Among 10 crystals of space group P-6m2 that contain oxygen, one with an elastic constant C11 of 194.22 GPa, within 3.00 GPa, is sought. Calculations with MACE-MPA-0 in MACE are run one candidate at a time. Earlier calculations give the mean nearest-neighbour distance of each candidate. The table lists these values.

```
candidate  mean nearest-neighbour distance (Å)
GaInAg2O4                                 2.11
Y4P2O3                                    2.44
Sc2ZnGeO6                                 1.95
ScGaIn2O6                                 2.06
Y2AgAuO4                                  2.12
Sc2CuAgO4                                 2.02
In2CdSnO6                                 2.10
Ga2CO                                     2.07
Sc2GaInO6                                 2.06
MgZnO2                                    2.02
```

Among crystals of space group P-6m2 that contain oxygen, a larger mean nearest-neighbour distance mostly goes with a lower elastic constant C11. This follows from earlier results and guides the search.

We start with Y4P2O3, which gives 162.94 GPa.

The value falls short of the target. Y2AgAuO4, whose mean nearest-neighbour distance is smaller at 2.12 Å, is calculated next. It gives 158.44 GPa.

Against the rule of thumb, Y2AgAuO4 gives a value further from the target. The mean nearest-neighbour distance does not tell the whole story. We continue. Since the value is too low, we move to a smaller mean nearest-neighbour distance. The candidate is Sc2ZnGeO6 (1.95 Å), which gives 209.80 GPa.

Too high. A crystal with a larger mean nearest-neighbour distance is next. Sc2CuAgO4 has 2.02 Å and gives 192.64 GPa.

This crystal is the one we looked for. The search ends here.